Finding the biaxial strain in the (0001) plane at which Pb3SeS2 (P-3m1) has a desired volume per atom

This study addressed the biaxial strain in the (0001) plane required for a volume per atom of 25.13 Å³ in Pb3SeS2 (P-3m1), within 0.04 Å³. The volume per atom was calculated with LDA using CP2K 2026.2. Only the settings -1.6, -0.8, 0, +0.8 and +1.6 % were available for the calculations.

A first calculation was performed at 0 % and yielded 25.33 Å³. It is known that stretching a crystal usually gives it more volume. As the current value was too high, -0.8 % was tried next and yielded 25.13 Å³. This value fell within the tolerance, so the search was concluded after two runs.